Determination of the strain along [010] under uniaxial stress that sets the effective hole mass of YTaNbAlO8 (P2)

Target: an effective hole mass of 1.80 mₑ for YTaNbAlO8 (P2), within 0.01 mₑ. Variable: strain along [010] under uniaxial stress. Method: PBE in VASP. The available settings are restricted to -1, 0, +1 and +2 %.

Starting point: 0 %, with a result of 1.88 mₑ. This is above the target. One run does not show which direction lowers the value, so a second run is made at +2 %. It gives 1.80 mₑ. With this result inside the tolerance of the target, the search is complete.